Minimum direct gap of GaSe (P-6m2) as a function of number of layers

The task: find the number of layers at which the minimum direct gap of GaSe (P-6m2) comes to 1.52 eV, within 0.05 eV. The runs use PBE+D3(BJ) in GPAW. For this search, the available settings are 1, 2, 3 and 4 layers. Values in between cannot be calculated.

The first run, at 4 layers, gives 1.13 eV. Because the first run sat at the end of the range and came out too low, only one side can be searched. 3 layers is tried next. It yields 1.27 eV. The change helped, but the target is not reached yet. Next is 2 layers, further along. It gives 1.55 eV. That is close enough to 1.52 eV. The search stops after three runs.